The task is to find the strain along [110] under uniaxial stress at which BaSn2PbO6 (P4/mmm) has a uniaxial stress of -3.3 GPa, to within 0.3 GPa, using calculations with MACE-MPA-0 in MACE. Only -1.6, -0.8, +0.8 and +1.6 % are available as settings for the runs, and any answer must be chosen from among them.

Our first run is at +0.8 %, and it comes out at 1.6 GPa. Our current result is too high, and we know that more stretching needs more tensile stress. This tells us which side of the range to search, and the next run, with -0.8 %, gives -1.6 GPa. The linear estimate based on the last two runs is about -1.65 %. Since -1.6 % is the nearest setting we have, we run there and find -3.3 GPa. That is close enough to the target of -3.3 GPa, and the search stops after three runs.